This search looks for the thickness of a film with (001) faces at which the work function of NbWSi4 (I4_1/amd) comes to 4.433 eV, within 0.006 eV. Each run uses PBEsol in VASP 6.6.1. Only the values 4, 8, 12 and 16 Å can be sampled in the calculations.

At 12 Å, the first run gives 4.321 eV.

The result is below the target. A single run cannot show the direction, so the next run is at 8 Å. It gives 4.341 eV.

The last step went the right way but not far enough. The next run is at 4 Å, further on, and gives 4.431 eV.

The value is within the tolerance. No further runs are needed. The search took three runs.